Target: formation energy equal to −0.921 eV/atom within 0.090 eV/atom, among 11 crystals that contain zinc. Method PBE, code SIESTA, one candidate per run. The table lists the volume per atom for each candidate, from previous calculations.

| candidate | structure | volume per atom (Å³) |
|---|---|---|
| NaYZn6P5 | I4mm | 18.7 |
| Zn2SeS | Ima2 | 21.7 |
| ZnCdSiGeO6 | R3 | 9.9 |
| ZnAl2Se4 | I-4 | 24.8 |
| ZnGeN2 | P3m1 | 12.1 |
| MgZnO2 | Pmn2_1 | 12.4 |
| ZnCuO2 | R3m | 12.0 |
| ZnAlGaO4 | Imma | 10.3 |
| Mg3ZnO4 | R-3m | 9.9 |
| ZnPbAsP | R3m | 26.9 |
| MnZn3 | Cu3Au type | 13.5 |

Previous results for crystals that contain zinc say that a larger volume per atom mostly means a higher formation energy, at least within this group. The search relies on that.

The first run, for ZnGeN2, gives −0.116 eV/atom. Since the value is too high, a smaller volume per atom is needed. Mg3ZnO4, with 9.9 Å³, gives −2.440 eV/atom. A linear estimate through the last two runs gives about 11.3 Å³ in volume per atom. The closest candidate not yet run is ZnCuO2, at 12.0 Å³. It gives −0.996 eV/atom. This crystal meets the target within the tolerance. Total: three runs.